Which of 13 crystals that contain tantalum has a bulk modulus of 218.2 GPa, within 3.0 GPa? We calculate bulk modulus for one candidate at a time, at the PET-MAD-S 1.6 level with UPET 0.3.1. The table below lists the mean nearest-neighbour distance of each candidate, known from earlier calculations.

| candidate | structure | mean nearest-neighbour distance (Å) |
|---|---|---|
| ScTaC2 | R-3m | 2.2502 |
| TaRe3Te4S4 | R3m | 2.4946 |
| TiTaNb2C4 | P2/m | 2.2069 |
| TaNbN | P1 | 2.1529 |
| TaWSi3Ge | Cm | 2.6275 |
| Ta2VN3 | P-6m2 | 2.1654 |
| Ta2NbRu4W | P4mm | 2.7075 |
| TaNb5P6 | Cm | 2.5386 |
| TaC | rock salt | 2.2308 |
| TaIrSi2 | Pmn2_1 | 2.5328 |
| TaNbVC3 | P-3m1 | 2.1721 |
| TaMo2 | Fmmm | 2.7211 |
| Hf2Ta3C5 | C2/m | 2.2424 |

The choice of candidates relies on a trend from earlier results for crystals that contain tantalum: a larger mean nearest-neighbour distance mostly goes with a lower bulk modulus. For TaNbN, the first candidate, the calculated bulk modulus is 230.3 GPa. Next is TiTaNb2C4, whose mean nearest-neighbour distance of 2.2069 Å is larger. Its result is 235.8 GPa. The result for TiTaNb2C4 moved away from the target, against the rule of thumb, so mean nearest-neighbour distance is not the only factor. The search continues. A larger mean nearest-neighbour distance is needed, and ScTaC2 (2.2502 Å) is calculated next, returning 219.4 GPa. The result matches the target of 218.2 GPa, so this crystal is the one sought.